Finding the strain along [1-100] under uniaxial stress at which the volume per atom of W4Se7S (P3m1) is 19.80 Å³, within 0.03 Å³, took several PBE+D3(BJ) calculations in VASP, which I describe below. The settings open to us are 0, +1.2, +2.4 and +3.6 %, and no other values can be run.

To begin with I tried 0 %, which gave 19.54 Å³. Since the value was too low and stretching a crystal usually gives it more volume, the sensible next step was +2.4 %. It gave 19.86 Å³. Because the target falls between the values at 0 % and +2.4 %, the obvious next setting was +1.2 %, which gave 19.70 Å³. The search ended without a match. The target of 19.80 Å³ lies between the results for the neighbouring settings +1.2 % and +2.4 %, but neither comes within the tolerance. +2.4 % is the closer one, giving 19.86 Å³. Interpolating linearly between the two, the target would be reached at about +2.0 %.